## Finding the right volume per atom among crystals that contain aluminium

Looking for a volume per atom of 9.505 Å³ within 0.600 Å³ among 13 crystals that contain aluminium, calculating one candidate at a time with PBEsol in VASP 6.6.1. Here is the mean atomic mass for every candidate, known before the search:

```
candidate      structure  mean atomic mass (u)
LuMgAlO4            I4mm                  41.5
Al3In4As4P3          R3m                  66.6
AlGaIn2Se6            R3                  80.0
AlGaPdPt            P4mm                  99.6
Al2O3               C2/m                  20.4
ZrHf2Ti3Al2Ni         Pm                  78.3
MgZrAl2O6         P4/mmm                  26.5
LiAl2Pt          Heusler                  64.0
AlGa2Au3O6          C2/m                  71.1
AlGaBi2              R3m                 128.7
Al3NiPtMo           Amm2                  71.8
AlGa2InAsP3         Imm2                  56.1
Al5InAs6              Cm                  58.3
```

Earlier results for crystals that contain aluminium show that those with a higher mean atomic mass mostly have a larger volume per atom, which helps pick the next candidate.

1. AlGa2Au3O6 goes first and gives 11.668 Å³.
2. Since the value exceeds the target, the next candidate is LiAl2Pt, whose mean atomic mass is lower at 64.0 u. Its result is 13.751 Å³.
3. The result for LiAl2Pt goes against the guide, so there is more at play than mean atomic mass. We keep going. Since the value exceeds the target, the next candidate is LuMgAlO4, whose mean atomic mass is lower at 41.5 u. Its result is 10.630 Å³.
4. Linear estimate: a mean atomic mass of about 33.4 u. The nearest remaining candidate is MgZrAl2O6 at 26.5 u, which gives 9.503 Å³.

This one fits 9.505 Å³ within the tolerance, so the search ends here after four runs.